# A search among crystals that contain silicon for a prescribed effective electron mass

Using VASP 6.6.1 at the PBEsol level, we calculate the effective electron mass of 11 crystals that contain silicon one at a time until a value of 0.40 mₑ, within 0.01 mₑ, is found. Previously computed values of the minimum direct gap are collected for all candidates in the following table.

```
candidate         minimum direct gap (eV)
SiGeSn2O8 (Imm2)                     1.64
SiO2 (Pna2_1)                        5.68
Na2SiO3 (Cmc2_1)                     4.19
Os2Si3 (Pbcn)                        0.84
Y2Si2O7 (P2_1/c)                     5.00
Hf2SiSnO8 (P-1)                      2.95
HfSi3O8 (C2/m)                       3.39
KSrSiO3F (P-6m2)                     2.92
MgSiAs2O8 (Amm2)                     2.16
Si4PbC5 (Cm)                         1.04
SiC3 (P-4m2)                         1.63
```

The choice of candidates is guided by the observation, from earlier results for crystals that contain silicon, that a larger minimum direct gap tends to coincide with a larger effective electron mass.

The search starts with SiGeSn2O8, yielding 0.23 mₑ. The result is below the target, so HfSi3O8, with a larger minimum direct gap of 3.39 eV, is calculated next and gives 0.85 mₑ. From a linear estimate through the last two points, the target should lie at a minimum direct gap of approximately 2.12 eV. We therefore calculate MgSiAs2O8 (2.16 eV), the nearest remaining candidate, obtaining 0.39 mₑ. This crystal thus satisfies the target, and the search ends after three runs in total.